Which of the crystals of space group P6_3/mmc has the wanted density

A density of 2.5 g/cm³, within 0.2 g/cm³, is sought among 11 crystals of space group P6_3/mmc. The density of each candidate is obtained separately from an LDA calculation in the unnamed plane-wave code. For each candidate, the table gives the mean atomic mass, which is known in advance.

```
candidate,mean atomic mass (u)
Na2MgZn,33.9
BaNbS3,65.3
LiAlO2,16.5
InSe,96.9
MnNiSi,47.2
VMoN2,43.7
SiO2,20.0
BaTaS3,82.9
Ag,107.9
GaAgO2,52.4
BaVS3,56.9
```

Among crystals of space group P6_3/mmc, a higher mean atomic mass has generally gone together with a higher density in earlier results, which helps to decide which candidate to try.

Starting with BaVS3, the calculation gives 4.7 g/cm³. To bring the result down, a crystal with a lower mean atomic mass is needed, and Na2MgZn, with a mean atomic mass of 33.9 u, gives 2.4 g/cm³. This result lies within the tolerance, and the crystal is the one sought.